Selection by Debye temperature from crystals of space group C2/m that contain cadmium

Among 8 crystals of space group C2/m that contain cadmium, which one has a Debye temperature of 174.2 K to within 6.0 K? I find out by calculating candidates one by one with PET-MAD-S 1.6, in UPET 0.3.1.

Earlier calculations give the following values of mean nearest-neighbour distance for the candidates.

| candidate | mean nearest-neighbour distance (Å) |
|---|---|
| Cd2P2O7 | 1.658 |
| Cd2Bi2O7 | 2.053 |
| Hf4CdPt | 2.918 |
| Cd3Os4Si3 | 2.518 |
| Na6ZnCd2 | 2.992 |
| Cd2Sb2O7 | 1.954 |
| CdPd2Pt | 2.780 |
| Cd2As2O7 | 1.782 |

Among crystals of space group C2/m that contain cadmium, a larger mean nearest-neighbour distance has mostly gone with a lower Debye temperature in earlier results. I let this guide which candidate to try.

1. Beginning with CdPd2Pt, I get 242.3 K.
2. Since the result lies above the target, I choose a candidate with a larger mean nearest-neighbour distance. It is Na6ZnCd2 (2.992 Å), and the result is 170.5 K.

With this result the crystal matches the target, and I stop.